This section looks for the share of P replaced by Sb at which Al3In3As2P4 (Cm) has a Debye temperature of 293 K. A deviation of 4 K is allowed. The calculations use MACE-MPA-0+D3(BJ) in MACE 0.3.16. Runs are possible only at the following settings: 25, 50, 75 and 100 %.

The first calculation is at 50 %. The result is 268 K. This value is too low. One run does not show which way to go. So a second run is made at 25 %. It gives 296 K.

The target of 293 K is met within the tolerance. The search took two runs. Interpolation between the runs suggests that 293 K is reached exactly at about 27.7 %.